**Search among crystals of two elements for a crystal with a given density**

Among 10 crystals of two elements, a crystal with a density of 3.053 g/cm³, within 0.400 g/cm³, was sought. Candidates were calculated one after another using PBEsol in Quantum ESPRESSO.

Each candidate is listed below with its mean atomic mass, which was known before the search.

| candidate | structure | mean atomic mass (u) |
|---|---|---|
| SiSn | P-3m1 | 73.40 |
| AuBr | Cmcm | 138.44 |
| Cu2Te | F-43m | 84.90 |
| Ca3Au | Pnma | 79.30 |
| Ti3Au | Cu3Au type | 85.14 |
| MgS | P6_3mc | 28.18 |
| WMo | P2_1/m | 139.90 |
| SrSi2 | R-3m | 47.93 |
| TaNb | P2_1/m | 136.93 |
| GaRu | CsCl type | 85.40 |

Candidates were picked using a trend seen in earlier results for crystals of two elements, where those with a higher mean atomic mass mostly showed a higher density.

The first calculation, for WMo, gave 14.999 g/cm³.

Since the last result exceeded the target, MgS was tried next, as its mean atomic mass of 28.18 u was lower. It gave 2.078 g/cm³.

A straight line through the last two results put the target at a mean atomic mass of about 36.61 u. Of the remaining candidates, SrSi2 came nearest, with 47.93 u, and it gave 3.284 g/cm³.

Its result lay close enough to the target of 3.053 g/cm³, so this was the crystal that was looked for.